The biaxial strain in the (001) plane at which the Fermi velocity of AlCoAg (I4mm) reaches 3.976 ×10⁵ m/s, within 0.020 ×10⁵ m/s, is determined from PBEsol calculations performed with the unnamed plane-wave code. The search was confined to the discrete settings 0, +1.5, +3 and +4.5 %.

An initial run at +1.5 % yields 4.143 ×10⁵ m/s. A value above the target is obtained, so a second point is required to establish the trend. At +3 %, 3.984 ×10⁵ m/s results. The target of 3.976 ×10⁵ m/s is thus met within the tolerance, and no further runs were required.